Locating a chosen density of states near the Fermi level among crystals of space group R-3m that contain nitrogen

We screen 14 crystals of space group R-3m that contain nitrogen for a density of states near the Fermi level of 0.255 states/eV per atom, with a tolerance of 0.020 states/eV per atom. Each calculation uses PBE in VASP and treats a single candidate.

Previous calculations provide the mean nearest-neighbour distance for all candidates. The table below collects them.

| candidate | mean nearest-neighbour distance (Å) |
|---|---|
| Mo2N | 2.1500 |
| Zr4HfC2N3 | 2.2952 |
| Hf2NO | 2.2479 |
| Zr4C3N | 2.3185 |
| VFeN2 | 2.0185 |
| ZrHf3N4 | 2.2621 |
| Nb5CN4 | 2.2006 |
| Ti3Nb2N5 | 2.1494 |
| Ti5CN4 | 2.1257 |
| ZrMoN2 | 2.2282 |
| V5C2N3 | 2.0582 |
| ZrCr4N5 | 2.0965 |
| Ti5C2N3 | 2.1327 |
| Hf3NbN4 | 2.2427 |

In earlier results for crystals of space group R-3m that contain nitrogen, a larger mean nearest-neighbour distance usually accompanies a lower density of states near the Fermi level. Candidates are chosen with this in mind.

We start with VFeN2, which gives 0.859 states/eV per atom. This exceeds the target. The next candidate has a larger mean nearest-neighbour distance. We choose Zr4HfC2N3, with 2.2952 Å, which yields 0.246 states/eV per atom. The search is complete after two runs, as this crystal meets the target within the tolerance.